### Setting the minimum direct gap of NaLaTi2O6 (I-42m) by biaxial strain in the (001) plane

This search uses PBEsol in VASP to find out at which biaxial strain in the (001) plane the minimum direct gap of NaLaTi2O6 (I-42m) comes to 1.967 eV, within 0.010 eV. For this, the options are -2.4, -1.2, 0, +1.2 and +2.4 %, with nothing outside that list.

Run one is at 0 % and comes out at 2.084 eV.

Since the result is above the target and one run cannot show the way, the next run is at +2.4 %. It comes out at 1.971 eV.

Close enough to 1.967 eV, so no further runs are needed.